At which thickness of a film with (001) faces does the density of states near the Fermi level of Zr2Cu (I4/mmm) reach 1.28 states/eV per atom, within 0.04 states/eV per atom? r2SCAN calculations in GPAW answer this. Only 5.5, 11, 16.6 and 22.1 Å are available as settings for the runs.

We begin with 22.1 Å. The result is 1.09 states/eV per atom. The run at the extreme setting returns a value below the target. This leaves settings on one side only, and the next candidate there is 16.6 Å. It yields 1.27 states/eV per atom. With this run the target 1.28 states/eV per atom is met within the tolerance. The search is complete after two runs.